I wanted to find, among 13 crystals that contain zinc, one with an elastic constant C11 of 150.46 GPa give or take 5.00 GPa. Each candidate was calculated in turn with MACE-MPA-0 in MACE 0.3.16.

The table below lists the mean nearest-neighbour distance of every candidate, as known from earlier calculations.

| candidate | structure | mean nearest-neighbour distance (Å) |
|---|---|---|
| ZnHgTeS | P-4m2 | 2.57 |
| Zn2PdPtO4 | R-3m | 1.98 |
| ZrZn4Sb2P2 | P4/mmm | 2.55 |
| MgHf2ZnO6 | R3 | 2.05 |
| Zn4Bi2S | P4/mmm | 2.78 |
| V3Zn8Ag | P4/mmm | 2.72 |
| ZnCuRh4O8 | F-43m | 2.04 |
| YZnPt | I4mm | 2.87 |
| ZnInCdPt | P4mm | 2.78 |
| MgZnCd4O6 | P3m1 | 2.10 |
| Mg4ZnSe5 | I4/m | 2.73 |
| ScZn2PN4 | I-4 | 1.82 |
| Zn2AlNi3 | P4/mmm | 2.50 |

I chose the next candidate using a trend from earlier results: for crystals that contain zinc, a larger mean nearest-neighbour distance mostly means a lower elastic constant C11. The first candidate is MgZnCd4O6, and its elastic constant C11 comes out as 122.15 GPa. To bring the value up, Zn2PdPtO4 is chosen for its smaller mean nearest-neighbour distance (1.98 Å). Result: 148.12 GPa. So Zn2PdPtO4, at 148.12 GPa, meets the target of 150.46 GPa after two runs.